Which of 12 crystals of space group P-43m has an elastic constant C12 of 43 GPa, within 5 GPa? The elastic constant C12 is calculated for one candidate at a time. The calculations use PBE in the unnamed code. The mean nearest-neighbour distance of every candidate is known from earlier calculations. Here they are.

```
candidate  mean nearest-neighbour distance (Å)
Zn3Sb2P4                                  2.58
ZnBe3Se4                                  2.29
Sc3GaN4                                   2.05
Ge7Sn                                     2.53
Na3CuI4                                   2.83
GeSn4C3                                   2.30
Cu4SO                                     1.91
Si7Ge                                     2.38
NbAg3Se4                                  2.55
Al3BAs4                                   2.28
GePb4C3                                   2.42
Al3BN4                                    1.75
```

For crystals of space group P-43m, earlier results link two properties. When the mean nearest-neighbour distance is larger, the elastic constant C12 is mostly lower. The search follows this trend.

The search begins with Si7Ge. The elastic constant C12 is 54 GPa. Too high. The next candidate needs a larger mean nearest-neighbour distance. That is GePb4C3, at 2.42 Å. Its result is 46 GPa. This crystal meets the target of 43 GPa. The search is complete.